Which of these 12 crystals that contain gallium has a bulk modulus of 46.5 GPa, within 4.0 GPa? We find out by calculating bulk modulus for one candidate after another with MACE-MPA-0 in MACE 0.3.16.

Earlier calculations give us the formation energy for each candidate, listed here:

| candidate | formation energy (eV/atom) |
|---|---|
| Sc5GaN6 (P-6m2) | -1.587 |
| Al3Ga2In6BSb12 (P1) | -0.044 |
| Sc2AlGaIn2N6 (Cm) | -0.845 |
| GaN (zinc blende) | -0.523 |
| Ga3SbAs2 (P3m1) | -0.257 |
| Li3Al2GaO6 (P31m) | -2.416 |
| Sc2Ga5InN8 (P-42m) | -0.662 |
| Ga4SiPb (R3m) | 0.133 |
| ScNbGa2Sb2 (Amm2) | -0.320 |
| YGaH2O4 (Pm) | -2.181 |
| Al4GaAs5 (Imm2) | -0.461 |
| GaInBiP (P3m1) | -0.012 |

For crystals that contain gallium, a higher formation energy has mostly gone with a lower bulk modulus in earlier results, so that's a useful guide here.

We start with ScNbGa2Sb2, and its bulk modulus comes out at 91.4 GPa. Since the result is above the target, we pick Ga4SiPb with its higher formation energy of 0.133 eV/atom. That gives 40.5 GPa. From a straight line through the last two results, the target sits at about 0.080 eV/atom in formation energy. Nearest of the remaining candidates is GaInBiP (-0.012 eV/atom), which gives 40.7 GPa. This is too low. A crystal with a lower formation energy is next. This is Al3Ga2In6BSb12, with a formation energy of -0.044 eV/atom. It gives 45.7 GPa. This crystal fits, and the search ends after four runs.